## Adjusting the biaxial strain in the (100) plane until AgW6 (Fmmm) has the required mean nearest-neighbour distance

I looked for the biaxial strain in the (100) plane at which the mean nearest-neighbour distance of AgW6 (Fmmm) hits 2.7133 Å (tolerance 0.0009 Å), using PBEsol in VASP. Runs are only available at -1.6, -0.8, 0, +0.8 and +1.6 %.

I started at -1.6 % and got 2.7062 Å. The value is too low, and since stretching a crystal usually moves its atoms apart, the next run uses 0 %. It gives 2.7132 Å. That is within the tolerance, so the search stops here.